Finding a wanted change in volume per atom among point defects in crystals that contain sulfur

This search asks which of 14 point defects in crystals that contain sulfur reaches a change in volume per atom of 0.88 %, within 0.08 %. The change in volume per atom is computed for a single candidate at each step, with MACE-MPA-0+D3(BJ) in MACE. From earlier calculations we already know the distance to the site's neighbours of each candidate:

```
candidate    crystal structure                                                                defect  mean distance to neighbours (Å)
WMoTe2S2                  P3m1                                                              16.7% In                            2.979
Ga6In2Se5S3               P3m1                                                              5.56% Cd                            2.639
Bi2S3                     R-3m                                                              4.76% Sb                            2.996
TiSnS4                    P3m1                                            Ta-doped, cell of 24 atoms                            2.473
Sn4SeS7                     Pm                                            As-doped, cell of 24 atoms                            2.688
PtS2                 CdI2 type  Cl-doped, −0.8% biaxial strain in the (0001) plane, cell of 27 atoms                            2.527
Hg3S2Cl2                 I2_13                                                                25% Se                            2.684
WMoSe2S2                  P3m1                                            As-doped, cell of 24 atoms                            2.541
Mg3FeS8                    R-3                                                               12.5% N                            1.683
HfSeS                    P-3m1                                            Sn-doped, cell of 36 atoms                            2.702
Ga8Se5S3                  P3m1                                                              4.17% Si                            2.377
ZnS                   wurtzite                                                              12.5% Au                            2.450
W2Mo2Se5S3                P3m1                                             V-doped, cell of 36 atoms                            2.422
Ga3InS4                   P3m1                                            Cl-doped, cell of 32 atoms                            2.645
```

Among point defects in crystals that contain sulfur, a larger distance to the site's neighbours has mostly gone with a larger change in volume per atom in earlier results, which helps us decide what to try.

1. First up is Ga6In2Se5S3 with 5.56% Cd. Its change in volume per atom is 0.76 %.
2. Too low. We move to Cl-doped Ga3InS4, whose distance to the site's neighbours is larger at 2.645 Å, and get −0.33 %.
3. The result for Cl-doped Ga3InS4 moved away from the target, against the rule of thumb, so the distance to the site's neighbours is not all that counts. The search goes on. We need to go up, so we try a larger distance to the site's neighbours: WMoTe2S2 with 16.7% In at 2.979 Å, which gives 0.84 %.

This crystal is the one we were looking for, and the search stops here.